Task: find the biaxial strain in the (0001) plane that gives W4Se3S5 (P3m1) a band gap of 1.101 eV, within 0.004 eV. The answer comes from HSE06@PBE calculations done in GPAW. The structures come from an earlier relaxation with PBE+D3(BJ). The search is limited to the settings -3, -2, -1 and 0 %, since runs are possible there and nowhere else.

Starting at −1 %, the calculation gives 1.128 eV. That is too high. One run does not show which way to go, so a second run is made at −2 %. It gives 1.150 eV.

By a linear estimate from the last two runs, the target lies at about +0.2 %. The next run uses the nearest setting, 0 %, and gives 1.100 eV. This is within the tolerance. The search is complete.